Finding a specified minimum direct gap among crystals of three elements

Aim of this experiment: find, among 12 crystals of three elements, one with a minimum direct gap of 4.47 eV (tolerance 0.10 eV). Method: PBE+U in SIESTA, one candidate after the other. The calculations used structures that had first been relaxed with PBE. The table below lists the mean atomic mass of each candidate, which is already known.

| candidate | structure | mean atomic mass (u) |
|---|---|---|
| Si2SnO6 | C2 | 30 |
| Zr3TiO8 | Amm2 | 37 |
| YFeO3 | R-3c | 39 |
| Hf2TiO6 | Immm | 56 |
| Si2GeO6 | C222 | 25 |
| HfTiO4 | I-4m2 | 48 |
| SiGeO4 | C2 | 27 |
| NaCuO2 | C2/m | 30 |
| LaVO4 | I4_1/amd | 42 |
| TiSi2O6 | C2 | 22 |
| SrTiO3 | I4/mcm | 37 |
| MnSnO3 | R-3 | 44 |

To guide the choice, we rely on a trend seen in earlier results for crystals of three elements: where the mean atomic mass is higher, the minimum direct gap is mostly smaller. The first calculation, for YFeO3, gives 2.43 eV. Too low. The next candidate should have a lower mean atomic mass, so we take TiSi2O6, whose mean atomic mass is 22 u. Result: 4.44 eV. That meets the target of 4.47 eV, so the search stops with this crystal.